# Setting the volume per atom of AlB5N6 (Cm) by adjusting the biaxial strain in the (100) plane

The question here is at which biaxial strain in the (100) plane the volume per atom of AlB5N6 (Cm) reaches 6.53 Å³, to within 0.02 Å³. We answer it with GFN1-xTB calculations in tblite. We can run calculations at -3.6, -2.4, -1.2 and 0 % and at no other settings.

Starting at 0 %, the result is 6.77 Å³. As stretching a crystal usually gives it more volume, and the result so far is too high, -1.2 % is tried next. It yields 6.65 Å³. On a straight line through the two most recent points, the target would be met at about -2.4 %. The closest available setting, -2.4 %, gives 6.53 Å³. The result lies within the tolerance, which ends the search after three runs.